### Finding the pressure that gives Ti (P6/mmm) a target elastic constant C13

Runs with PET-OMAD-S in UPET are used to find the pressure at which the elastic constant C13 of Ti (P6/mmm) equals 64.1 GPa within 2.0 GPa. Calculations are available only at the following settings: 0, 3, 6 and 12 GPa.

The first run, at 0 GPa, gives 45.1 GPa. Starting at an extreme setting gave a value below the target. The remaining candidates therefore all lie on one side, and 3 GPa is tried next. The result is 65.0 GPa. This lies within the tolerance of the target, so the search ends after two runs.